This search looks for the share of Cu replaced by Ag that gives Cu3TeS3Cl (R3m) a volume per atom of 21.89 Å³, within 0.30 Å³. All runs use PBE in VASP. Only a fixed set of settings is available for runs, namely 0, 33.3, 66.7 and 100 %.

Starting at 100 %, we get 25.79 Å³. With the first run at one end of the range and its value too high, the remaining choices all lie on one side. Running 33.3 % gives 22.09 Å³. That lands within the tolerance, so we are done after two runs.